### Exercise: tuning the mean nearest-neighbour distance of Co2NiS4 (spinel) through the strain along [001] under uniaxial stress

We want the strain along [001] under uniaxial stress at which Co2NiS4 (spinel) has a mean nearest-neighbour distance of 2.200 Å. A deviation of up to 0.001 Å is acceptable. The calculations use PET-OMat-S in UPET 0.3.1. The calculations are limited to the settings -3, -1.5, 0, +1.5 and +3 %.

The first run is at +3 %. It gives 2.204 Å.
The value so far is too high. We know that stretching a crystal usually moves its atoms apart. This tells us which side to search. The next setting is +1.5 %, and it gives 2.199 Å.
The result agrees with the target 2.200 Å within the tolerance. We stop after two runs.